Target: a work function of 3.942 eV, within 0.060 eV, among 14 films with (100) faces. Calculations run one candidate at a time, with PBE in SIESTA 5.4.2.

The candidates, with mean nearest-neighbour distance as known from earlier calculations:

```
candidate	crystal structure	film	mean nearest-neighbour distance (Å)
HfTiN(100)	Cmmm	3.5 Å	2.12
BaY2Si3(100)	–	8 Å, Y at the surface	2.79
Ti2SiGe3(100)	C2	4.3 Å	2.60
TiNi4Si2Ge(100)	–	9 Å, Ti at the surface	2.36
Ni2Ge(100)	Pnma	5.2 Å	2.39
Cu6Pt(100)	C2/m	8.6 Å	2.53
NiGe(100)	Pnma	8.0 Å	2.39
HfNi2Si2(100)	I4/mmm	5.6 Å	2.36
IrO2(100)	–	11 Å, O at the surface	1.97
Ba4Sr(100)	I4/m	5.4 Å	4.12
NiPtSi2(100)	Pmn2_1	7.0 Å	2.33
W3Mo2(100)	C2/m	19.5 Å	2.68
BaAl2In2(100)	–	9 Å, In at the surface	2.92
TiCd(100)	P4/nmm	10.0 Å	2.81
```

Guide for the choice: in earlier results for films with (100) faces, mean nearest-neighbour distance and work function mostly move in opposite directions, a larger mean nearest-neighbour distance with a smaller work function.

Starting with IrO2(100): 6.070 eV. The value lies above the target. A larger mean nearest-neighbour distance is called for, and TiCd(100), at 2.81 Å, gives 3.173 eV. The last two results give a linear estimate of about 2.59 Å for the mean nearest-neighbour distance. Among the remaining crystals Ti2SiGe3(100) is closest, at 2.60 Å. It gives 4.301 eV. A linear estimate from the last two results points to a mean nearest-neighbour distance near 2.67 Å. The closest remaining candidate is W3Mo2(100), at 2.68 Å, which gives 3.921 eV. Found after four runs: this crystal is within the tolerance of the target value.